## Searching crystals of space group P-3m1 that contain sulfur for a target transverse speed of sound

One at a time, 9 crystals of space group P-3m1 that contain sulfur are calculated with PBEsol in GPAW until one gives a transverse speed of sound of 2.39 km/s within 0.04 km/s. The table below lists the known mean atomic mass of every candidate.

```
candidate  mean atomic mass (u)
Sn6SeS5                      79
Ge3SeS2                      60
CaAg2S2                      64
BaLi2S2                      43
Pb6SeS5                     124
Sn3SeS2                      83
Mg2SnS3                      44
NaIrS2                       70
NaCrS2                       35
```

Within crystals of space group P-3m1 that contain sulfur, previous results link a higher mean atomic mass mostly to a lower transverse speed of sound. The next candidate is chosen with this in mind.

For NaIrS2, the first candidate, the calculated transverse speed of sound is 2.49 km/s.

Next is Sn6SeS5, whose mean atomic mass of 79 u is higher. Its result is 2.45 km/s.

Following a straight line through the last two results points to a mean atomic mass of roughly 92 u. The nearest candidate, Sn3SeS2 with 83 u, gives 2.42 km/s.

Since this agrees with the target of 2.39 km/s, the search ends with this crystal.